## Tuning the minimum direct gap of Cs2AgAuCl6 (I4/mmm) by strain along [001] under uniaxial stress

At what strain along [001] under uniaxial stress does Cs2AgAuCl6 (I4/mmm) have a minimum direct gap of 1.635 eV, within 0.004 eV? B3LYP runs in VASP 6.6.1 are used to find out. Structures come from an earlier relaxation with PBEsol. At 0, +0.8, +1.6 and +2.4 % a run is possible, and at no other setting.

Starting at 0 % yields 1.557 eV. Run one took an extreme setting and fell short. Settings on one side are all that is left. Trying +1.6 % gives 1.611 eV. From the last two runs, a linear estimate gives roughly +2.31 %. +2.4 % is the nearest setting on offer, and it yields 1.637 eV. Here the search ends, since the result is within the tolerance.

Listed here in chronological order are all the runs just described.

```
strain (%)  minimum direct gap (eV)
0                             1.557
1.6                           1.611
2.4                           1.637
```